The aim is to find which of 10 crystals of four elements has a density of 10.507 g/cm³, within 0.200 g/cm³. The density is calculated for one candidate at a time with AM05 in SIESTA 5.4.2.

Below, the table lists the mean atomic mass of each candidate, which is already known.

| candidate | mean atomic mass (u) |
|---|---|
| Cu2HgSnSe4 (I-42m) | 95.28 |
| InAg9SnBi (P3m1) | 117.78 |
| SrAu4TeC (R3m) | 145.02 |
| LuSc2AlN4 (I-4m2) | 43.49 |
| YScAl2O6 (R3) | 28.38 |
| Ca2TiSnO6 (Fm-3m) | 34.27 |
| Sr2ZrNbO6 (P4/mmm) | 45.54 |
| LaCuSeO (P4/nmm) | 74.36 |
| SrCaSn2Se6 (Imm2) | 83.89 |
| Al2In3BN6 (Cm) | 41.11 |

Earlier results for crystals of four elements show that those with a higher mean atomic mass mostly have a higher density. This was used to guide the choice of the next candidate.

The first candidate is LaCuSeO, and its density comes out as 7.010 g/cm³. The result is below the target, so we choose a crystal with a higher mean atomic mass, namely InAg9SnBi (117.78 u). It gives 10.386 g/cm³. This crystal is therefore the one the search was looking for.